**Finding the share of Cl replaced by I that gives CsCl (CsCl type) the wanted volume per atom**

The question was at which share of Cl replaced by I the volume per atom of CsCl (CsCl type) reached 38.612 Å³, within 0.600 Å³. I answered it with calculations using PBE in SIESTA 5.4.2. The set of settings open to calculation was 0, 25, 50, 75 and 100 %, and nothing else.

The starting point was 100 %, and the run there gave 47.652 Å³.

The result from the first run, made at an end setting, was too high. Because no setting existed past that end, the search could only continue in one direction, and 50 % gave 42.041 Å³.

The last two runs, joined by a straight line, pointed to about 19 %. The closest setting I could use was 25 %, and it gave 38.788 Å³.

Since that was close enough to 38.612 Å³, no further runs were needed.

All runs mentioned so far are collected below in the order they were carried out.

```
share replaced (%)  volume per atom (Å³)
100                               47.652
50                                42.041
25                                38.788
```